Setting the volume per atom of Ta5Ge3 (I4/mcm) by varying the biaxial strain in the (001) plane

Which biaxial strain in the (001) plane gives Ta5Ge3 (I4/mcm) a volume per atom of 16.78 Å³, allowing 0.03 Å³? The answer comes from calculations with PBEsol, run in Quantum ESPRESSO 7.5. Runs can only be done at 0, +1.2, +2.4 and +3.6 %. Nothing in between is available.

Starting at 0 %, the calculation returns 16.30 Å³.

So far the result is too low. It is known that stretching a crystal usually gives it more volume. This points to +2.4 % as the next setting, and it gives 16.76 Å³.

This meets the tolerance, which ends the search after two runs.